Our goal: tune the biaxial strain in the (001) plane until the density of Ba2LaTaO6 (C2/m) comes to 6.797 g/cm³, to within 0.010 g/cm³. Each run is a PW91 calculation done in SIESTA 5.4.2. The settings we can run are -2, -1, 0, +1 and +2 %, and those are the only ones available to us.

First we try -1 %. The result is 7.010 g/cm³. Here the physics tells us where to go: stretching a crystal usually lowers its density. Our value is too high, so we step to +1 % and get 6.867 g/cm³. A straight line through the two most recent points crosses the target at about +2.0 %. Running at the nearest setting, +2 %, gives 6.796 g/cm³. This is close enough to 6.797 g/cm³, and we can stop after three runs.